At which pressure does the band gap of AlGaIn2S6 (P-6m2) reach 0.521 eV, within 0.009 eV? PBE calculations in VASP 6.6.1 answer this. All calculations use structures previously relaxed with PBEsol. No setting other than 0, 1, 2 and 3 GPa can be run.

The search starts at 0 GPa, which gives 0.397 eV. Since the first run sat at the edge of the available settings and fell short of the target, the search can move in one direction only. 2 GPa comes next and yields 0.527 eV. This is within the tolerance, so the search ends.